### A screen of crystals that contain calcium for a desired volume per atom

Which of 14 crystals that contain calcium reaches a volume per atom of 23.8 Å³, within 0.9 Å³? To answer this, the volume per atom is calculated with rVV10 in Quantum ESPRESSO, one candidate after another.

Already known for each candidate is the mean atomic mass, which the following table lists.

| candidate | mean atomic mass (u) |
|---|---|
| CaPd2P2 (I4/mmm) | 63.0 |
| CaSn3 (Cu3Au type) | 99.1 |
| SrCaTe2 (P4/mmm) | 95.7 |
| CaSi2 (P6/mmm) | 32.1 |
| Rb2CaH4 (I4/mmm) | 30.7 |
| Ca3H2I4 (I4/mmm) | 70.0 |
| CaSi2 (fluorite) | 32.1 |
| CaSi2 (R-3m) | 32.1 |
| SrCaS2 (P4/mmm) | 48.0 |
| CaMgC2O6 (R-3) | 18.4 |
| BaCaTi2O6 (P4/mmm) | 36.9 |
| CaCdC2O6 (R-3) | 27.3 |
| CaZnCl4 (P2/m) | 41.2 |
| Ca2GeSnF8 (P4mm) | 35.3 |

For crystals that contain calcium, earlier results indicate that a higher mean atomic mass mostly comes with a larger volume per atom. This relation is used to direct the search. The first crystal calculated is Rb2CaH4, which gives 20.6 Å³. With the value too low, the next choice is CaZnCl4, which has a higher mean atomic mass of 41.2 u and gives 24.4 Å³. The calculation for CaZnCl4 gives 24.4 Å³, close enough to 23.8 Å³, and the search therefore stops after two runs.